**A target surface energy among films that contain indium**

The task is to find, among 11 films that contain indium, a crystal with a surface energy of 0.887 J/m², to within 0.030 J/m², calculating one candidate at a time with PBE in VASP.

Here is the mean nearest-neighbour distance for each candidate, taken from earlier calculations:

| candidate | crystal structure | film | mean nearest-neighbour distance (Å) |
|---|---|---|---|
| ScInN2(010) | Pmmn | 6.9 Å | 2.258 |
| In2O3(0001) | R-3c | 4.9 Å | 2.053 |
| Al2InP3(11-20) | P3m1 | 6.0 Å | 2.385 |
| In4NiAg(100) | I422 | 10.2 Å | 2.711 |
| AlIn2Sb3(100) | I-4m2 | 6.9 Å | 2.789 |
| InAs(10-10) | wurtzite | 3.8 Å | 2.641 |
| MgIn2N2(11-20) | R-3m | 10.0 Å | 2.172 |
| InAlSb2(010) | Cm | 8.6 Å | 2.819 |
| GaIn4As5(100) | Imm2 | 8.6 Å | 2.591 |
| In2Cu(010) | C2/m | 8.9 Å | 2.644 |
| AgInTe2(110) | I-42d | 4.6 Å | 2.743 |

Earlier results for films that contain indium show that a larger mean nearest-neighbour distance mostly goes with a lower surface energy, and we use that to pick the next candidate.

We start with In2Cu(010), and its surface energy comes out as 0.418 J/m². We're below the target, so we pick ScInN2(010), whose mean nearest-neighbour distance of 2.258 Å is smaller. That gives 0.880 J/m². This is the one we wanted, and the search ends after two runs.